The question addressed here is which biaxial strain in the (0001) plane yields a density of 4.31 g/cm³ for Zn3CdS4 (P3m1), within 0.01 g/cm³. It is answered by PBEsol calculations in GPAW 26.7.0. Runs can be carried out at -1, 0, +1 and +2 % and at no other settings.

A first run at 0 % gives 4.43 g/cm³.

Because stretching a crystal usually lowers its density, and the current value is too high, the search was moved to +2 %. There, 4.31 g/cm³ was obtained.

The target value, 4.31 g/cm³, is thus reached within the tolerance, and the search was stopped.